Among 12 crystals that contain lead, we look for one with a transverse speed of sound of 2.256 km/s, within 0.050 km/s, calculating the transverse speed of sound with SevenNet-0 in SevenNet 0.13.0 for one candidate at a time. The following table collects the volume per atom for each candidate, as obtained in earlier calculations.

| candidate | structure | volume per atom (Å³) |
|---|---|---|
| InFe2Co4Pb | R-3m | 13.60 |
| CaHf2PbO6 | P4/mmm | 14.05 |
| Pb3Se2S | P-3m1 | 29.08 |
| Nb6GaPb | Pm-3 | 18.46 |
| La2ZrPbO6 | R-3 | 16.81 |
| Pb2SeS | P-3m1 | 28.59 |
| SnPbB2O6 | R-3 | 12.48 |
| CaHf2PbO6 | Amm2 | 13.92 |
| Rb2PbSeSO6 | R-3m | 19.17 |
| La2SnPbO6 | R-3 | 16.55 |
| Pb6SeS5 | P2/m | 27.61 |
| Sn4PbTe4Se | I4/mmm | 32.38 |

Earlier work on crystals that contain lead shows that their volume per atom and transverse speed of sound mostly move in opposite directions: a larger volume per atom tends to mean a lower transverse speed of sound. This informs our choice. We begin with Pb2SeS, whose transverse speed of sound comes out at 1.650 km/s. The value lies below the target, so we move to Rb2PbSeSO6, whose smaller volume per atom of 19.17 Å³ should help. It gives 1.434 km/s. The rule of thumb fails for Rb2PbSeSO6, whose result moved away from the target. The volume per atom is clearly not all that counts, but we keep going. To bring the result up, we pick a crystal with a smaller volume per atom, namely SnPbB2O6 (12.48 Å³), and obtain 2.614 km/s. A straight line through the last two results puts the target at a volume per atom of about 14.51 Å³. Of the candidates left, CaHf2PbO6 (P4/mmm) comes nearest, with 14.05 Å³, and it gives 3.157 km/s. The result for CaHf2PbO6 (P4/mmm) moved away from the target, against the rule of thumb, so the volume per atom is not all that matters here. We continue the search. Since the value is too high, the next candidate should have a larger volume per atom. We chose La2ZrPbO6, with 16.81 Å³, and found 2.444 km/s. Following a straight line through the previous two results, the target lies at a volume per atom of about 17.54 Å³. We therefore take Nb6GaPb, whose volume per atom of 18.46 Å³ is closest among the rest, and obtain 2.261 km/s. This is within the tolerance of the target value, so this crystal is the one we were looking for, found after six runs.